# Matching a chosen band gap within crystals of four elements

Of 9 crystals of four elements, one is sought whose band gap is 3.183 eV, within 0.200 eV. Runs use LDA in GPAW 26.7.0, one candidate after another. Crystal structures were relaxed with PBE before these calculations.

Known in advance for every candidate is its mean atomic mass, given here.

```
candidate    structure  mean atomic mass (u)
ScGaSi2O7           C2                 25.71
Ba2ZrHfO6        Fm-3m                 64.04
BaZn4Pb7S12         Pm                 93.08
Zr4Co4BiSb3      P-43m                 97.91
Cs2TlBiCl6       Fm-3m                 89.19
LiH2ClO           Cmcm                 12.08
Si5Ge2SnC4        P3m1                 37.70
Zr2HfTiN4           Cm                 58.10
Al2Ga2SiO8        C2/m                 26.88
```

Earlier results suggest a rule for crystals of four elements. Those with a higher mean atomic mass mostly show a smaller band gap, and the next candidate is picked accordingly.

First candidate: BaZn4Pb7S12. It gives 1.219 eV.

Too low. The next candidate should have a lower mean atomic mass, so Zr2HfTiN4 (58.10 u) is tried. It gives 0.000 eV.

Against the rule of thumb, Zr2HfTiN4 ends up further from the target. Clearly mean atomic mass is not the only factor. The search goes on. Since the value is too low, LiH2ClO is chosen for its lower mean atomic mass of 12.08 u. Its result is 5.040 eV.

Linear estimate from the last two results: a mean atomic mass of about 29.04 u. The closest remaining candidate is Al2Ga2SiO8, at 26.88 u. It gives 3.116 eV.

This is the crystal in question, and the search ends.